The task is to find, among 13 crystals that contain oxygen, one whose volume per atom is 12.7 Å³ to within 0.3 Å³. Each candidate is calculated in turn with r2SCAN in the unnamed plane-wave code. For each candidate, the mean atomic mass is known in advance. It is listed here.

```
candidate	mean atomic mass (u)
V3MoO8 (C2/m)	31.4
SnO2 (C2/m)	50.2
Y2SeO2 (I4/mmm)	57.8
MoTe3O12 (P4/m)	41.9
Hf3N2O3 (Cmcm)	76.4
LiCuO (I4/mmm)	28.8
ScInW2O8 (P-3m1)	54.6
ZrHfO4 (Cmmm)	55.6
InAu7O4 (C2/m)	129.8
LaInCu2O4 (C2/m)	55.6
Rb2KTa2NbO9 (P3m1)	53.9
LaBiO4 (C2/c)	68.6
HfSi2SnO8 (I-4m2)	40.1
```

Earlier calculations on crystals that contain oxygen show that the volume per atom mostly increases with the mean atomic mass. This rule, which we apply only to crystals that contain oxygen, guides the choice.

The first candidate is LaBiO4, and its volume per atom comes out as 14.9 Å³. We are above the target, so we move to SnO2, with a lower mean atomic mass of 50.2 u. Its result is 14.0 Å³. Since the value is too high, we look for a lower mean atomic mass. HfSi2SnO8, at 40.1 u, gives 10.7 Å³. The linear estimate from the last two results is a mean atomic mass of about 46.2 u. We take MoTe3O12, whose mean atomic mass of 41.9 u is nearest, and obtain 12.8 Å³. The result fits the target of 12.7 Å³, so this is the crystal we wanted. In all, the search took four runs.